## Selecting from crystals that contain caesium a crystal with a chosen minimum direct gap

We now seek, among 12 crystals that contain caesium, a crystal with a minimum direct gap of 1.199 eV, allowing 0.200 eV. The minimum direct gap is obtained with LDA in GPAW 26.7.0 for one candidate after another. A word on the structures: they were relaxed with r2SCAN before the calculations reported here. The table below gives the mean atomic mass of each candidate, which is known beforehand.

```
candidate	structure	mean atomic mass (u)
Cs2TeBr6	Fm-3m	97
CsNa2ScF6	I4/m	34
CsTlICl	P4mm	125
CsClO3	R3m	43
Cs2Te3	Cmc2_1	130
CsAuC2N2	R-3	64
CsCdF3	cubic perovskite	60
CsMgCl3	P6_3/mmc	53
CsNiI3	P6_3/mmc	114
CsHgAs3O6	R3	59
Cs2PtBr6	Fm-3m	104
Cs2PtCl3F3	Fmm2	69
```

Among crystals that contain caesium, a higher mean atomic mass has mostly gone together with a smaller minimum direct gap in earlier results, and the search makes use of this. First we calculate CsNa2ScF6, which gives 4.908 eV. The result lies above the target. We therefore turn to a crystal with a higher mean atomic mass, namely Cs2PtBr6 (104 u), and obtain 1.207 eV. This crystal satisfies the search, which ends here after two runs.